We search 13 crystals of four elements for a maximum zone-centre phonon frequency without LO shift of 694.26 cm⁻¹, within 20.00 cm⁻¹, using PBEsol calculations in the unnamed code, one candidate after another. The table below lists the volume per atom of every candidate, taken from earlier calculations.

| candidate | structure | volume per atom (Å³) |
|---|---|---|
| Ti2RuC2N | P-3m1 | 9.630 |
| Ba2TaFeO6 | Fm-3m | 13.156 |
| Al2InAs2P | I-4m2 | 23.589 |
| BaCaSO | Cmcm | 22.635 |
| Al5InSbN5 | P3m1 | 13.372 |
| Zr8Mo4CN3 | P-3m1 | 15.644 |
| In6SbAs4P | P3m1 | 28.728 |
| Al4GaIn7N12 | P3m1 | 13.383 |
| Ca2LaRuO6 | R-3 | 13.793 |
| AlGa2SbAs2 | Imm2 | 24.678 |
| BaSn2PbO6 | Amm2 | 13.870 |
| BaNaTa2O6 | P4/mmm | 12.923 |
| Y2ScBN4 | Cm | 15.448 |

The choice is guided by earlier results for crystals of four elements, where a lower maximum zone-centre phonon frequency without LO shift is mostly found together with a larger volume per atom.

We start with Al5InSbN5. Its maximum zone-centre phonon frequency without LO shift comes out as 836.14 cm⁻¹. That is too high, so the next candidate should have a larger volume per atom: Zr8Mo4CN3, with 15.644 Å³. It gives 551.60 cm⁻¹. A straight line through the last two results puts the target at a volume per atom of about 14.505 Å³. Among the candidates left, BaSn2PbO6 comes nearest (13.870 Å³), and it gives 690.41 cm⁻¹. That is within the tolerance, so this crystal is the answer, found after three runs.